The question for Si5Ge3Sn4 (Cm) is at which pressure its volume per atom reaches 25.81 Å³, within 0.10 Å³. We answer it with PBEsol calculations in VASP 6.6.1. Runs exist for 0, 2, 4, 6 and 8 GPa and for no other settings, so the question has to be answered on this grid.

A first calculation at 4 GPa yields 25.08 Å³. Our current result is too low. We know from physics that pressure lowers the volume per atom. This points to 0 GPa as the next setting, and the calculation gives 26.61 Å³. Drawing a straight line through the last two results, we expect the target near 2.1 GPa. We run the closest available setting, 2 GPa, and obtain 25.79 Å³. With this value inside the tolerance, the search is complete after three runs.